For SiGeO4 (P2_12_12), the biaxial strain in the (100) plane is sought at which the density equals 5.239 g/cm³ to within 0.010 g/cm³. The runs use PBEsol in VASP. Calculations can be done at -1.2, 0, +1.2 and +2.4 % and at no other setting.

The first run, at 0 %, gives 5.389 g/cm³. It is known that stretching a crystal usually lowers its density. With the current value too high, the search continues at +1.2 %, which yields 5.311 g/cm³. A straight line through the last two runs reaches the target at about +2.3 %. The nearest setting available is +2.4 %, which gives 5.234 g/cm³. The run at +2.4 % gives 5.234 g/cm³, which meets the target. The search took three runs.